Question: at which biaxial strain in the (10-10) plane does the volume per atom of CrRe2 (P-3m1) reach 13.9 Å³, within 0.1 Å³? Calculations with LDA in VASP answer it. Runs are possible only at -2.4, -1.2, 0, +1.2 and +2.4 %.

The first run, at 0 %, gives 13.5 Å³. The value so far is too low. Since stretching a crystal usually gives it more volume, the next run uses +1.2 %. It gives 13.7 Å³.

A straight line through the last two runs reaches the target near +2.4 %. The nearest available setting is +2.4 %, which gives 13.9 Å³. The value falls within the tolerance. No further run is needed.